# Finding the share of B replaced by Al that gives BN (zinc blende) the wanted density

Let's find which share of B replaced by Al brings the density of BN (zinc blende) to 3.248 g/cm³, within 0.010 g/cm³. The calculations use PET-OMAD-S in UPET. The set of possible runs is limited to 0, 25, 50, 75 and 100 %.

We start at 50 % and get 3.388 g/cm³. That's over the target, and a single run doesn't show the direction. So we try 75 %, and that gives 3.319 g/cm³. We're closer but still short of the target, so we go on to 100 %. That gives 3.242 g/cm³. Since this is within the tolerance of the target value, there is no need for another run. An interpolation between the runs puts an exact 3.248 g/cm³ at roughly 98.1 %.

Here are all the runs described above, in the order they were made.

```
share replaced (%)  density (g/cm³)
50                            3.388
75                            3.319
100                           3.242
```